This workflow looks for the share of Cs replaced by Rb that brings the band gap of CsGaS2 (C2/c) to 3.763 eV, allowing a deviation of 0.008 eV, and answers the question with r2SCAN calculations in VASP. The available settings are 0, 25, 50, 75 and 100 %, and runs at any other setting are not possible.

At 75 %, the starting point, the result is 3.627 eV.

This is too low, and a single run does not show which way the setting should move, so a second run follows at 25 %. It gives 3.706 eV.

Continuing in the same direction, which proved correct but insufficient, the run at 0 % yields 3.765 eV.

The result is within the tolerance, so the workflow accepts it and stops the search.